### The lattice parameter c of Ge5Sn3 (Amm2) as a function of share of Sn replaced by Si

At which share of Sn replaced by Si does the lattice parameter c of Ge5Sn3 (Amm2) reach 11.247 Å, within 0.050 Å? We answer this with PBE calculations in the unnamed plane-wave code. The calculations can be set up for the following settings and no others: 0, 33.3, 50, 83.3 and 100 %.

The search begins at 50 %, with a result of 11.757 Å. Since the value is too high and the direction is unknown, we try 0 %. This gives 12.286 Å. The last two runs define a line that meets the target near 98 %. Running at 100 %, the nearest setting, gives 11.280 Å. The result lies within the tolerance, and the target of 11.247 Å is met after three runs.